# ZnBeS2 (P3m1): setting the mean nearest-neighbour distance by adjusting the biaxial strain in the (0001) plane

To find the biaxial strain in the (0001) plane at which ZnBeS2 (P3m1) has a mean nearest-neighbour distance of 2.200 Å (within 0.002 Å), I did a series of PBE runs with SIESTA 5.4.2. The calculations can only be run at -3, -1.5, 0, +1.5 and +3 %.

A first calculation at 0 % came out at 2.180 Å. Because stretching a crystal usually moves its atoms apart, a value that is too low tells you which side of the range to search. I therefore went to +3 % and got 2.201 Å.

That falls within the tolerance, so no further runs were needed. Exactly 2.200 Å would, by interpolation between the runs, correspond to about +2.86 %.